The aim is to find which of 13 crystals of space group R-3 has a volume per atom of 9.24 Å³, to within 0.60 Å³. The volume per atom is calculated for one candidate at a time with PET-OMat-S in UPET. Known values of mean atomic mass for the candidates are as follows.

| candidate | mean atomic mass (u) |
|---|---|
| La3Pt2 | 161.38 |
| Li2TaVO6 | 34.18 |
| NdMo6S8 | 65.09 |
| La2LuAlO6 | 57.58 |
| TiMnO3 | 30.16 |
| ScVB2O6 | 21.35 |
| VCrTe3 | 97.15 |
| ZrV6N7 | 35.35 |
| CaMnO3 | 28.60 |
| La2TiZnO6 | 48.71 |
| V3CrTe6 | 97.04 |
| MgSiO3 | 20.08 |
| MnCrC2O6 | 22.70 |

The choice is guided by earlier results for crystals of space group R-3: in these, the volume per atom is mostly larger where the mean atomic mass is higher.

ScVB2O6 is tried first and gives 9.85 Å³. Since this lies above the target, the next candidate is MgSiO3, with a lower mean atomic mass of 20.08 u. It gives 9.07 Å³. MgSiO3 meets the target with 9.07 Å³, after two runs.